We search for the strain along [001] under uniaxial stress that brings the minimum direct gap of BaLiF3 (cubic perovskite) to 8.728 eV, with a tolerance of 0.010 eV. Each run uses HSE06@PBE in GPAW 26.7.0. The geometries used here come from earlier relaxations with PBEsol. The choice of settings is limited to 0, +1, +2 and +3 %.

A first run at 0 % returns 8.896 eV. The first result, taken at an end of the range, was too high. This leaves only one direction open. Running with +2 % gives 8.733 eV. This falls within the tolerance. The search is complete after two runs.